**The shear modulus across crystals of four elements and how to locate a target value**

The task is to find, among 9 crystals of four elements, one whose shear modulus is 21.0 GPa to within 1.0 GPa. Each candidate is calculated in turn with PBE+D3(BJ) in the unnamed code.

For each candidate, the mean nearest-neighbour distance is known from previous calculations. We list these values first.

\begin{tabular}{lrr}
\hline
candidate & structure & mean nearest-neighbour distance (Å) \\
\hline
In4TeSe2S & Cm & 2.6434 \\
Al2GaIn3Se6 & Cm & 2.5641 \\
WMoSe3S & P3m1 & 2.4897 \\
Ba2NbAlO6 & Fm-3m & 2.1465 \\
GeSn2Se3S3 & P31m & 2.5349 \\
ZrHf2PtS8 & P-1 & 2.4770 \\
TaWSeS3 & P3m1 & 2.4573 \\
ZrHf2TiS8 & P2/m & 2.4966 \\
ZrTi2SnTe8 & P2/m & 2.7959 \\
\hline
\end{tabular}

The search is guided by a trend seen in earlier results for crystals of four elements, where a larger mean nearest-neighbour distance mostly goes with a lower shear modulus.

1. For WMoSe3S, our first candidate, the calculation gives 44.4 GPa.
2. The result is above the target, so the next candidate should have a larger mean nearest-neighbour distance. We take Al2GaIn3Se6, whose mean nearest-neighbour distance is 2.5641 Å, and get 16.8 GPa.
3. A linear estimate from the last two results points to a mean nearest-neighbour distance near 2.5528 Å. The closest remaining candidate is GeSn2Se3S3 (2.5349 Å), which gives 21.4 GPa.

This crystal is the one we were looking for, since its result lies within the tolerance of the target.